Using SCAN in VASP, the volume per atom of ScAlN2 (P4/mmm) is calculated at several values of the biaxial strain in the (001) plane until it comes to 10.05 Å³, within 0.03 Å³. Only the following settings can be run: -2.4, -1.2, 0, +1.2 and +2.4 %.

We start at +2.4 % and obtain 10.35 Å³. Current value: too high. Because stretching a crystal usually gives it more volume, the search moves toward +1.2 %. Result: 10.19 Å³.

The linear estimate from the last two runs is about +0.2 %. The nearest setting that can be used is 0 %. It gives 10.03 Å³. That is close enough to the target 10.05 Å³, and the search ends after three runs.